Search over 14 crystals of space group Cmmm for a volume per atom of 9.1 Å³, within 0.4 Å³. Method: PET-OMAD-S. Program: UPET. One candidate per run.

The mean atomic mass of each candidate is already known:

<table>
<tr><th>candidate</th><th>mean atomic mass (u)</th></tr>
<tr><td>AlAg</td><td>67.4</td></tr>
<tr><td>TlPI4</td><td>123.8</td></tr>
<tr><td>IrRuMo2Si8</td><td>59.2</td></tr>
<tr><td>TiWO4</td><td>49.3</td></tr>
<tr><td>HfSnO4</td><td>60.2</td></tr>
<tr><td>HfSiO4</td><td>45.1</td></tr>
<tr><td>ScZrNi4Si4</td><td>48.3</td></tr>
<tr><td>HfGeO4</td><td>52.5</td></tr>
<tr><td>Mg3ZnSe4</td><td>56.8</td></tr>
<tr><td>WSi3O8</td><td>33.0</td></tr>
<tr><td>Mg3ZnSe2S2</td><td>45.0</td></tr>
<tr><td>SrCaPd4P4</td><td>67.7</td></tr>
<tr><td>ZrSi3O8</td><td>25.3</td></tr>
<tr><td>WMo2</td><td>125.2</td></tr>
</table>

The choice follows a trend seen in earlier results for crystals of space group Cmmm. There, a higher mean atomic mass mostly means a larger volume per atom.

SrCaPd4P4 is calculated first. It gives 16.7 Å³. Above the target. A lower mean atomic mass is needed, so Mg3ZnSe2S2 comes next, with 45.0 u. Its result is 18.5 Å³. Mg3ZnSe2S2 goes against the rule of thumb. Its result is further from the target. The mean atomic mass alone does not decide. The search continues. Since the result is too high, the next choice is ZrSi3O8, with a lower mean atomic mass of 25.3 u. The calculation gives 9.0 Å³. With 9.0 Å³, ZrSi3O8 is close enough to 9.1 Å³. The search ends after three runs.